Picking one of the crystals of space group P2/m that contain oxygen by its minimum optical phonon frequency

The question: which of 9 crystals of space group P2/m that contain oxygen has a minimum optical phonon frequency of 46 cm⁻¹, within 4 cm⁻¹? The minimum optical phonon frequency is calculated with PBE in VASP 6.6.1, one candidate at a time.

The volume per atom of every candidate is known from earlier calculations. Here they are.

| candidate | volume per atom (Å³) |
|---|---|
| ScAlCu2O4 | 11.67 |
| Si2GeSnO8 | 9.53 |
| AlGaCu2O4 | 10.85 |
| GaInCu2O4 | 12.83 |
| Mg7ZnO8 | 9.66 |
| Mg5ZnO6 | 9.68 |
| InCu2BiO4 | 15.94 |
| AlInCu2O4 | 12.20 |
| ScGaCu2O4 | 12.30 |

Earlier results for crystals of space group P2/m that contain oxygen show a trend. Those with a larger volume per atom mostly have a lower minimum optical phonon frequency. We use this to guide the choice.

First candidate: AlInCu2O4, with a minimum optical phonon frequency of 58 cm⁻¹. Too high. The next choice is GaInCu2O4, whose volume per atom is larger, at 12.83 Å³. Its result is 57 cm⁻¹. Above the target, so we move to a larger volume per atom. InCu2BiO4 (15.94 Å³) yields 34 cm⁻¹. The search ends here without a match. From the results so far and the rule that guided the search, the wanted crystal should have a volume per atom between 12.83 Å³ and 15.94 Å³. None of the untried candidates has a volume per atom in that range. The closest result was that of GaInCu2O4, at 57 cm⁻¹.